## The Debye temperature of AlF3 (ReO3 type) as the share of Al replaced by In is varied

This section finds the share of Al replaced by In that gives AlF3 (ReO3 type) a Debye temperature of 374 K, within 20 K. All runs used PET-MAD-S 1.6 as implemented in UPET 0.3.1. Only 0, 33.3, 66.7 and 100 % are available as settings for the runs.

We started at 66.7 %. This gives 460 K.

This is too high. To find the direction, we made a second run at 33.3 %, which gives 567 K.

A straight line through the last two runs points to about 94 %. The run at 100 %, the nearest setting, gives 388 K.

This meets the target within the tolerance. The search required three runs.

The table below lists all runs in the order in which they were made.

```
share replaced (%)  elastic Debye temperature (K)
66.7                                          460
33.3                                          567
100                                           388
```